A search among crystals that contain carbon for a chosen shear modulus

The task: among 10 crystals that contain carbon, find one with a shear modulus of 220.3 GPa, within 8.0 GPa. Each candidate is calculated in turn with MACE-MPA-0 in MACE 0.3.16.

Earlier calculations give the formation energy of each candidate. The table lists them.

```
candidate           formation energy (eV/atom)
HfTa3C4 (Pm-3m)                        −0.7729
Hf2Ta3MoC6 (Cm)                        −0.6852
Hf4C3N (Pm-3m)                         −1.2859
HfTaSiC (P4/mmm)                       −0.2364
ZrW4C5 (P-6m2)                         −0.1196
HfTiNb2C4 (C2/m)                       −0.7713
HfSi4Ge2C3 (I-4m2)                      0.1136
SiGe4Sn3C2 (Cm)                         0.4321
TiAl2W3C2 (P-6m2)                      −0.2453
Si2Ge4Sn3C (Cm)                         0.2644
```

We can use a trend here. Earlier results for crystals that contain carbon show that the shear modulus is mostly lower where the formation energy is higher. This points to the next candidate. The first candidate is HfSi4Ge2C3. Its shear modulus comes out at 30.0 GPa. This falls short. A lower formation energy should help, so Hf4C3N is tried. Its formation energy is −1.2859 eV/atom, its result 216.2 GPa. The result matches 220.3 GPa within the tolerance. The search among the crystals stops here.